Calculations with r2SCAN in VASP are used to find which of 11 crystals of space group I-42d has a minimum direct gap of 3.1 eV, within 0.1 eV. They are made for one candidate at a time.

The table below lists the formation energy of each candidate, as known from earlier calculations.

```
candidate	formation energy (eV/atom)
CuPN2	-0.3330
B2CS	-0.2624
GaCuSe2	-0.5786
GaCuTe2	-0.3516
CdSiP2	-0.2827
BeSiN2	-1.4379
LiInS2	-1.1478
Ti2GaPt2Sb	-0.9679
GaCuS2	-0.7214
BaGeH2O4	-1.9858
Al2CS	-0.7594
```

Among crystals of space group I-42d, a higher formation energy has mostly gone together with a smaller minimum direct gap in earlier results, and the search makes use of this.

Starting with CdSiP2, we find a minimum direct gap of 1.6 eV. To bring the value up, we move to a lower formation energy and take Al2CS, at -0.7594 eV/atom. The calculation gives 2.1 eV. The result lies below the target. We therefore turn to a crystal with a lower formation energy, namely LiInS2 (-1.1478 eV/atom), and obtain 2.7 eV. A straight line through the last two points meets the target at a formation energy of about -1.4067 eV/atom. The nearest candidate left, BeSiN2 with -1.4379 eV/atom, gives 4.2 eV. Taken as a whole, the search leads to a plain conclusion. According to both the results and the rule that steered the search, a crystal meeting the target of 3.1 eV would need a formation energy between -1.4379 eV/atom and -1.1478 eV/atom. None of the remaining candidates has a formation energy in that range, so no further run followed the four runs already made. Of the crystals computed, LiInS2 came closest, with 2.7 eV.